## Which of the crystals that contain cadmium reaches a target minimum direct gap

To identify which of 13 crystals that contain cadmium has a minimum direct gap of 1.6 eV within 0.1 eV, we calculate the candidates one at a time with r2SCAN in GPAW. We list the known mean atomic mass of all candidates below.

| candidate | structure | mean atomic mass (u) |
|---|---|---|
| GaInCdSe4 | P222 | 87.5 |
| RbScCdN2 | P-4m2 | 54.2 |
| CdSe | P3_221 | 95.7 |
| CdCN2 | R-3m | 38.1 |
| MgCdS2 | R3m | 50.2 |
| Be3CdTe2S2 | Cmm2 | 57.3 |
| ZnBe5Cd3Hg3S12 | P31m | 59.8 |
| Cd2PI | P3m1 | 95.7 |
| RbCdBr3 | cubic perovskite | 87.5 |
| Mg2CdWSe6 | Imm2 | 81.9 |
| CdCu2SiTe4 | Ama2 | 97.2 |
| Cd4Hg2SeS5 | P3m1 | 90.8 |
| In2CdS4 | I-4 | 67.2 |

The choice follows a trend from earlier results for crystals that contain cadmium: those with a higher mean atomic mass mostly show a smaller minimum direct gap.

For Cd4Hg2SeS5, the first candidate, we obtain a minimum direct gap of 0.4 eV. The value falls short of the target, and we choose ZnBe5Cd3Hg3S12, whose mean atomic mass is lower at 59.8 u. It gives 1.2 eV. The straight line through the last two results meets the target at a mean atomic mass of about 44.3 u, so MgCdS2, with 50.2 u, comes next. It gives 2.4 eV. The last two results place the target at a mean atomic mass of about 56.6 u on a straight line. Nearest among the remaining crystals is Be3CdTe2S2 (57.3 u), which gave 1.6 eV. With this result, the search finds the crystal that matches the target of 1.6 eV.